**On the share of Cl replaced by Br required for a given volume per atom of ScAlCl6 (R-3)**

Calculations with PET-OMat-S, performed in UPET 0.3.1, are used to determine the share of Cl replaced by Br at which ScAlCl6 (R-3) attains a volume per atom of 25.99 Å³, to within 0.30 Å³. The set of settings at which calculations were possible is limited to 0, 33.3, 66.7, 83.3 and 100 %.

The search begins at 66.7 %, where the value obtained is 26.70 Å³. Being too high, the first value calls for a second run, since the appropriate direction cannot be inferred from one result. At 33.3 %, the value is 25.07 Å³. The search ends without a suitable setting. Although 25.99 Å³ lies between the results for 33.3 % and 66.7 %, which are adjacent among the available settings, both fall outside the tolerance. Of these, 66.7 % comes closest, giving 26.70 Å³, and a straight line between the two results would reach the target near 52 %.